Searching crystals that contain bismuth for a chosen shear modulus

Among 11 crystals that contain bismuth, one with a shear modulus of 24.4 GPa, within 1.0 GPa, is wanted. The calculations are done with PET-OMat-S in UPET 0.3.1, candidate by candidate. The mean nearest-neighbour distance of each candidate is known from earlier calculations and is listed below.

<table>
<tr><th>candidate</th><th>mean nearest-neighbour distance (Å)</th></tr>
<tr><td>Bi2Sb2Te3Se3 (Cm)</td><td>2.942</td></tr>
<tr><td>La4BiSb3 (Pm-3m)</td><td>3.289</td></tr>
<tr><td>In5Ni2Ag2Bi (P3m1)</td><td>2.796</td></tr>
<tr><td>GaInBiP (R3m)</td><td>2.534</td></tr>
<tr><td>CdGeBiN (P3m1)</td><td>2.209</td></tr>
<tr><td>AlGaBiP (Pmm2)</td><td>2.523</td></tr>
<tr><td>Cs4NbBiBr12 (R-3m)</td><td>2.937</td></tr>
<tr><td>AlGaBiP (Ima2)</td><td>2.500</td></tr>
<tr><td>MgMnBi (half-Heusler)</td><td>2.858</td></tr>
<tr><td>AlNi6Bi (Pmm2)</td><td>2.522</td></tr>
<tr><td>Fe2RuBiO6 (R3)</td><td>2.031</td></tr>
</table>

In earlier results for crystals that contain bismuth, the mean nearest-neighbour distance and the shear modulus mostly move in opposite directions, so a larger mean nearest-neighbour distance points to a lower shear modulus. This guides the choice.

The first candidate is In5Ni2Ag2Bi, with a shear modulus of 14.6 GPa.

The value lies below the target. We therefore choose a crystal with a smaller mean nearest-neighbour distance, namely GaInBiP (2.534 Å), which gives 24.0 GPa.

This crystal is the one we were looking for, so the search ends after two runs.